The goal is a crystal with a Young's modulus of 121.69 GPa. A deviation of up to 8.00 GPa is accepted. There are 11 crystals that contain lead to choose from. We calculate them one by one with PET-MAD-S 1.6+D3(BJ) in UPET.

For each candidate, the mean nearest-neighbour distance is known from earlier work. The table collects these results.

```
candidate,mean nearest-neighbour distance (Å)
Ba2SnPbF8 (P4mm),2.343
Cs3Cd2PbF9 (P-3m1),2.430
TiPbCl6 (R3),2.407
CaPb3I8 (P-3m1),3.178
PbTiO3 (P4mm),1.994
Cs2Pb2Br5Cl (I4/mmm),3.146
PbTiO3 (cubic perovskite),2.123
MgSnPbBr6 (P312),2.765
Si2GePb3C6 (P31m),1.984
GePbC2 (P-4m2),2.079
SrPbI2F2 (R-3m),2.850
```

Earlier work on crystals that contain lead shows a trend. A larger mean nearest-neighbour distance mostly comes with a lower Young's modulus. The next candidate is chosen with this in mind.

The first candidate is Si2GePb3C6. Its Young's modulus comes out at 206.02 GPa. The value exceeds the target. A larger mean nearest-neighbour distance is called for. Cs3Cd2PbF9 has 2.430 Å and gives 62.03 GPa. By a straight line through the last two results, the target needs a mean nearest-neighbour distance of about 2.245 Å. We pick Ba2SnPbF8, whose mean nearest-neighbour distance of 2.343 Å is closest. It gives 52.09 GPa. The calculation for Ba2SnPbF8 moved away from the target. So the rule based on the mean nearest-neighbour distance does not always hold. The search proceeds. Since the result is too low, PbTiO3 (P4mm) comes next. Its mean nearest-neighbour distance of 1.994 Å is smaller. The calculation gives 123.04 GPa. The crystal matches the target within the tolerance. The search ends.